Using PET-OMat-S in UPET, we calculate the isotopically pure lattice thermal conductivity at 300 K of 15 crystals of space group R-3m one at a time until one lies within 5.00 W/(m K) of 118.49 W/(m K).

The following table gives the known mean atomic mass for each candidate.

```
candidate  mean atomic mass (u)
NaLaSe2                    80.0
K4BeP2                     32.5
KYS2                       48.0
RbBiSe2                   113.1
NaScO2                     25.0
RbLaSe2                    95.6
NaInS2                     50.5
InAlN2                     42.5
MgSiN2                     20.1
KYO2                       40.0
B                          10.8
Ba2PBr                     96.4
KLaSe2                     84.0
ScAlN2                     25.0
RbBiS2                     89.6
```

Within crystals of space group R-3m, earlier results show that the isotopically pure lattice thermal conductivity at 300 K is mostly lower when the mean atomic mass is higher. Candidates are chosen with this in mind.

1. We start with NaScO2 and obtain an isotopically pure lattice thermal conductivity at 300 K of 9.76 W/(m K).
2. Since the value is below the target, the next choice is B, whose mean atomic mass is lower at 10.8 u. The result is 152.83 W/(m K).
3. The last two results, joined by a straight line, point to a mean atomic mass near 14.2 u. Running MgSiN2, whose mean atomic mass of 20.1 u is the nearest among those left, gives 43.48 W/(m K).

This search ends after three runs with no match for the target of 118.49 W/(m K). By the search rule, the mean atomic mass of the wanted crystal should lie between 10.8 u and 20.1 u. No candidate left on the list has a mean atomic mass there. The best result so far was that of B, at 152.83 W/(m K).